## Selecting from crystals that contain germanium by mean nearest-neighbour distance

Which of 12 crystals that contain germanium has a mean nearest-neighbour distance of 1.754 Å, within 0.030 Å? The mean nearest-neighbour distance is calculated for one candidate at a time with PBE in GPAW 26.7.0. Known values of mean atomic mass for the candidates are listed in the following table.

| candidate | mean atomic mass (u) |
|---|---|
| PdPt3Ge4 (Pm) | 122.8 |
| Ru2Ge3 (P-3m1) | 84.0 |
| NbWSi3Ge (P4mm) | 72.3 |
| Si2GeN4 (Pm) | 26.4 |
| Si4GeSn (Imm2) | 50.6 |
| ZrW3Si7Ge (I4mm) | 76.0 |
| Co2PdIrGe2 (P-6m2) | 93.6 |
| NiPtGe (I-4m2) | 108.8 |
| CoCuGe2 (Pmn2_1) | 66.9 |
| Ge2SiN4 (Imma) | 32.8 |
| Si3Ge5 (P3m1) | 55.9 |
| Si2GeSnO8 (Immm) | 31.3 |

Among crystals that contain germanium, a higher mean atomic mass has in earlier results mostly gone together with a larger mean nearest-neighbour distance. The search makes use of this tendency.

1. For the first candidate, Si3Ge5, the mean nearest-neighbour distance comes out as 2.433 Å.
2. Since the value exceeds the target, the next candidate has a lower mean atomic mass. This is Si2GeN4 (26.4 u), which yields 1.769 Å.

With this result inside the tolerance, the crystal is identified and the search stops.